Which of 9 crystals of space group C2/c has a band gap of 1.8 eV, to within 0.2 eV? We calculate the band gap for one candidate at a time, using rSCAN in VASP. These calculations start from crystal structures that had been relaxed with another method, namely r2SCAN.

Before we start, here is the mean atomic mass of each candidate, which is known in advance.

```
candidate,mean atomic mass (u)
Mg2SeS,40
Al2SiO5,20
Hf2N2O,80
SbO2,51
ZnSi2SnO6,34
K2CO3,23
Ta2VC3,75
TiTaNbN3,61
Li7VAs4,33
```

We can use earlier results for crystals of space group C2/c here: those with a higher mean atomic mass mostly have a smaller band gap, so this guides the choice.

1. Our first calculation is for ZnSi2SnO6, and it gives 3.6 eV.
2. Since the value is too high, we look for a higher mean atomic mass. SbO2 has 51 u, and its result is 2.7 eV.
3. Too high. Following the rule of thumb, we move to a higher mean atomic mass and try Ta2VC3 (75 u), which gives 0.0 eV.
4. A linear estimate from the last two results suggests a mean atomic mass of about 59 u. Among those left, TiTaNbN3 is nearest at 61 u. Its result is 0.0 eV.

Let us take stock after four runs. The results and the rule we followed both point to mean atomic mass between 51 u and 61 u for the crystal we are looking for. Unfortunately, no untried candidate lies in that window, and so we stop. For the record, SbO2 came closest, with 2.7 eV.